Among 12 crystals that contain nickel, we search for one whose density equals 10.00 g/cm³ to within 0.10 g/cm³. Each candidate is calculated in turn with SevenNet-0 in SevenNet.

The known mean atomic mass of each candidate is shown below.

```
candidate,mean atomic mass (u)
Ni2Pt2SiGe3 (Pm),94
Ni2AuSn (Heusler),108
Fe2CoNi (Pmm2),57
Al4CoNiRu2 (R-3m),53
NiPd2RuGe2 (P4/nmm),86
MgNi2Sn (Heusler),65
TaNiSi (half-Heusler),89
NiPdGe2 (P2_1/m),78
Hf3CoNiSi3 (Amm2),92
ScNi2Si2 (I4/mmm),44
NiPd (R-3m),83
TiNi2MoSi2 (Pmc2_1),53
```

For crystals that contain nickel, earlier results indicate that the density is mostly higher where the mean atomic mass is higher. This relation helps in choosing which candidate to try.

1. We begin with MgNi2Sn, for which the calculation gives 7.42 g/cm³.
2. This is too low, so a crystal with a higher mean atomic mass is chosen next: Hf3CoNiSi3, with a mean atomic mass of 92 u. It gives 10.02 g/cm³.

Since this result falls within the tolerance, this is the crystal that was sought, found after two runs.